Among 10 crystals that contain germanium, we look for a formation energy of -2.096 eV/atom, allowing a tolerance of 0.080 eV/atom. The formation energy is computed with PBEsol in VASP, one candidate at a time.

The table below lists the volume per atom of the candidates, as obtained in earlier calculations.

| candidate | structure | volume per atom (Å³) |
|---|---|---|
| TiGeSnC | Pmm2 | 18.926 |
| GeBiSbTe4 | R3m | 29.766 |
| Ti3NbSi4Ge4 | C2 | 14.756 |
| ZrGe2SnO8 | Cmmm | 10.974 |
| RuGe2 | fluorite | 16.784 |
| GeSnO4 | Pmmm | 10.891 |
| TiTaGe2 | Immm | 15.964 |
| Ta3NbGe4Bi2Sb2 | I4mm | 19.309 |
| La6Ag2SiGeS14 | P3 | 22.217 |
| ZrGe3O8 | Cm | 11.492 |

For crystals that contain germanium, earlier results indicate that the formation energy is mostly higher when the volume per atom is larger. The search makes use of this.

1. The search begins with GeBiSbTe4. Its formation energy is -0.021 eV/atom.
2. Because this is too high, the search moves to RuGe2, a crystal with a smaller volume per atom of 16.784 Å³. Its result is -0.035 eV/atom.
3. Since the result is too high, the next candidate should have a smaller volume per atom. We choose ZrGe2SnO8, with 10.974 Å³, and obtain -2.134 eV/atom.

The search thus ends with this crystal, which meets the target within the tolerance.